The question was which of these 8 sheets that contain magnesium reaches an energy above the bulk of 0.18 J/m², give or take 0.01 J/m². I worked through them one by one with r2SCAN+D3(BJ) in VASP.

For each candidate, the mean nearest-neighbour distance is known from calculations done before:

\begin{tabular}{lrr}
\hline
candidate & form & mean nearest-neighbour distance (Å) \\
\hline
CaMg2Cl6 & 2 layers & 2.517 \\
Mg4I5Br3 & 2 layers & 2.780 \\
MgCl2 & 4 layers & 2.491 \\
Mg3ICl5 & single layer & 2.539 \\
Mg2Al2Se5 & single layer & 2.452 \\
MgI2 & single layer & 2.922 \\
MgCd2Cl6 & 2 layers & 2.540 \\
MgZnI4 & 2 layers & 2.866 \\
\hline
\end{tabular}

The choice was guided by earlier results on sheets that contain magnesium: those with a larger mean nearest-neighbour distance mostly have a lower energy above the bulk.

The first crystal I calculated was CaMg2Cl6, which gave 0.20 J/m².

That was too high. I tried Mg4I5Br3 next, with a mean nearest-neighbour distance of 2.780 Å, which is larger, and found 0.19 J/m².

That makes this the crystal I was after, matching 0.18 J/m² closely enough.